## Choosing the pressure that gives TiB2 (P6/mmm) a wanted volume per atom

The task is to find the pressure that gives TiB2 (P6/mmm) a volume per atom of 8.485 Å³. The result may differ from the target by 0.010 Å³. Each run uses r2SCAN in the unnamed code. Runs can be carried out at 0, 1.5, 3 and 4.5 GPa and at no other settings.

We begin with a run at 0 GPa. This gives 8.511 Å³.

At this point the value is too high. The relevant fact is that pressure lowers the volume per atom. This points to 1.5 GPa as the next setting. The run gives 8.462 Å³.

The settings 0 GPa and 1.5 GPa are neighbours. The target of 8.485 Å³ lies between their results. Neither result is within the tolerance. The closer one comes from 1.5 GPa, with 8.462 Å³. A straight line between the two results reaches the target at about 0.8 GPa.